### Selecting one of the crystals of the CsCl type by its bulk modulus

A bulk modulus of 108.8 GPa, within 7.0 GPa, is sought among 10 crystals of the CsCl type. Candidates are calculated one after another with MEAM in LAMMPS.

Earlier calculations provide the mean nearest-neighbour distance of all candidates. They are collected in the table below.

```
candidate,mean nearest-neighbour distance (Å)
YMg,3.257
LiMg,2.951
MnCo,2.455
FeCo,2.476
TiNi,2.570
AlPt,2.631
TiCo,2.530
AlCo,2.476
AlNi,2.492
ZrAg,2.970
```

The search was guided by earlier results for crystals of the CsCl type. In these, the bulk modulus is mostly lower where the mean nearest-neighbour distance is larger.

The first calculation, for AlCo, gives 162.6 GPa.

This is too high. A crystal with a larger mean nearest-neighbour distance is next. This is TiNi, with a mean nearest-neighbour distance of 2.570 Å. It gives 142.3 GPa.

A linear estimate from the last two results gives a mean nearest-neighbour distance of about 2.725 Å. The closest remaining crystal is AlPt, at 2.631 Å. Its result is 242.0 GPa.

AlPt does not follow the rule of thumb. Its result lies further from the target. Other factors besides the mean nearest-neighbour distance play a part. The search continues. To bring the value down, we need a larger mean nearest-neighbour distance. ZrAg has 2.970 Å and gives 107.7 GPa.

This crystal is the one sought. The search needed four runs in total.